The share of Al replaced by Ga at which the Debye temperature of Al3InO6 (R3) reaches 650 K, within 10 K, is sought here by calculations with PBE in the unnamed code. The settings considered here are restricted to 0, 33.3, 66.7 and 100 %.

The search is begun at 100 %, where 512 K is found.

The first calculation used the setting at one end of the range and gave a value below the target. The search was accordingly restricted to the remaining side, where 33.3 % yielded 656 K.

This lies within the tolerance, and the search was concluded after two runs.

Interpolated between the calculated points, exactly 650 K would be obtained at approximately 36.1 %.